The search covers 11 crystals of three elements. For each candidate, Elk 10.4.9 calculates the band gap with WC. The target is 1.659 eV, with a tolerance of 0.080 eV. The crystal structures were relaxed beforehand with HSE06.

The table below gives the known mean atomic mass of each candidate.

| candidate | mean atomic mass (u) |
|---|---|
| CaHF (half-Heusler) | 20.0 |
| Mg3AsN (Pm-3m) | 32.4 |
| CaHF (P4/nmm) | 20.0 |
| GaCuS2 (I-42d) | 49.3 |
| AlCuS2 (I-42d) | 38.7 |
| Mg2ZnAs2 (P3m1) | 52.8 |
| SnSeS (I2_12_12_1) | 76.6 |
| CeSnO4 (P4/mmm) | 53.8 |
| Bi2SeO2 (I4/mmm) | 105.8 |
| InAlSb2 (P3m1) | 96.3 |
| AlAuS2 (I-42d) | 72.0 |

Among crystals of three elements, a higher mean atomic mass mostly goes with a smaller band gap. The search uses this to choose the next candidate.

The first candidate is CaHF (P4/nmm). Its band gap comes out as 2.465 eV.

Since the value is too high, the next crystal needs a higher mean atomic mass. AlCuS2 has a mean atomic mass of 38.7 u. Its calculated value is 1.650 eV.

This is the crystal the search was looking for. It was found after two runs.